Finding the biaxial strain in the (110) plane that gives AlAgTe2 (I-42d) a chosen in-plane stress

At what biaxial strain in the (110) plane does the in-plane stress of AlAgTe2 (I-42d) reach -1.32 GPa, within 0.10 GPa? We answer this with calculations using PBEsol in the unnamed code. Only the following settings are available for runs: -1.6, -0.8, +0.8 and +1.6 %.

We begin at +1.6 % and obtain 1.27 GPa. Because more stretching needs more tensile stress, a result that is too high points toward -0.8 %. Running at -0.8 %, we obtain -0.64 GPa.

From a straight line through the last two points we estimate -1.65 %. The closest setting available is -1.6 %, giving -1.27 GPa. This result is close enough to the target of -1.32 GPa, and we stop here after three runs.